## Finding the biaxial strain in the (0001) plane that gives YAlO3 (R-3c) a target minimum direct gap

The question is at which biaxial strain in the (0001) plane the minimum direct gap of YAlO3 (R-3c) reaches 5.73 eV, within 0.01 eV. I answered it with r2SCAN calculations in VASP. The crystal structures come from a prior PBEsol relaxation. Runs are only possible at -0.5, 0, +0.5 and +1 %, so I'll stick to those.

I started at 0 % and got 5.78 eV. That is too high, and one run doesn't tell me which way to go, so I made a second run at +1 %. It gives 5.66 eV. A straight line through the last two runs reaches the target at about +0.42 %. The nearest setting I can use is +0.5 %, which gives 5.73 eV. Since this is within the tolerance, I ended the search here.

If it helps, all the runs mentioned above are collected below, oldest first.

| strain (%) | minimum direct gap (eV) |
|---|---|
| 0 | 5.78 |
| 1 | 5.66 |
| 0.5 | 5.73 |